## Search over share of Se replaced by Te for a chosen band gap of GaAuGeSe4 (I-4)

For GaAuGeSe4 (I-4), the share of Se replaced by Te is varied until the band gap reaches 0.555 eV within 0.020 eV. All runs use PBE in GPAW with local orbitals. The set of permitted settings is limited to 0, 25, 50, 75 and 100 %.

Starting at 25 %, the run returns 0.382 eV. The value is below the target, and the direction is not yet known. A second run is made at 75 %, giving 0.244 eV. The result moved away from the target, so the search turns to 0 %, on the other side. It gives 0.550 eV. That lies within the tolerance, which ends the search.